**Finding the biaxial strain in the (001) plane at which YSc4N5 (Immm) reaches a target in-plane stress**

At which biaxial strain in the (001) plane does the in-plane stress of YSc4N5 (Immm) reach 6.8 GPa, within 1.0 GPa? I answer this with PET-OMat-S calculations in UPET. I can run calculations only at the following settings: -3, -1.5, +1.5 and +3 %.

At -3 %, the result is -13.9 GPa. Result so far: too low. It is known that more stretching needs more tensile stress, which points to -1.5 %. That run gives -6.6 GPa.

Drawing a straight line through the last two results puts the target near +1.3 %. At +1.5 %, the nearest setting, I obtain 6.1 GPa. It matches the target of 6.8 GPa within the tolerance. Search complete.

I summarise all of these runs in the following table, in the order made.

```json
[
  {"strain (%)": -3, "in-plane stress (GPa)": -13.9},
  {"strain (%)": -1.5, "in-plane stress (GPa)": -6.6},
  {"strain (%)": 1.5, "in-plane stress (GPa)": 6.1}
]
```